Task: determine the pressure for which the density of Ru (hcp) equals 12.605 g/cm³ to within 0.020 g/cm³, using PET-MAD-S 1.6 calculations in UPET 0.3.1. Restrict the search to 0, 2.5, 5, 7.5 and 10 GPa, since these are the only settings at which runs can be carried out.

Starting at 0 GPa, the calculation gives 12.418 g/cm³. The current result is too low. Given that pressure raises the density, 5 GPa is the sensible next choice, and it yields 12.649 g/cm³. The results at 0 GPa and 5 GPa bracket the target. At 2.5 GPa, between them, we obtain 12.535 g/cm³. Neither 2.5 GPa nor 5 GPa gives a result within the tolerance, although the target of 12.605 g/cm³ lies between them and no setting exists in between. The closest result is that of 5 GPa, namely 12.649 g/cm³. A straight line through the two results meets the target at about 4.0 GPa.